Target: a minimum direct gap of 1.81 eV for TaNbO5 (P2_1/m), within 0.02 eV, to be reached by adjusting the biaxial strain in the (001) plane. Runs use PBE in GPAW 26.7.0. We can run at -1.5, 0, +1.5 and +3 %, nothing in between.

The first run, at 0 %, gives 2.13 eV. The result lies above the target, so a second run at -1.5 % is needed to find the direction. It gives 2.16 eV. The last step went the wrong way, so the next run is at +1.5 %, on the other side. It gives 1.99 eV. The last change moved toward the target without reaching it, so +3 % is next and gives 1.80 eV. Target reached within the tolerance after four runs, so no further runs are needed. Between the runs, exactly 1.81 eV corresponds to about +2.92 %.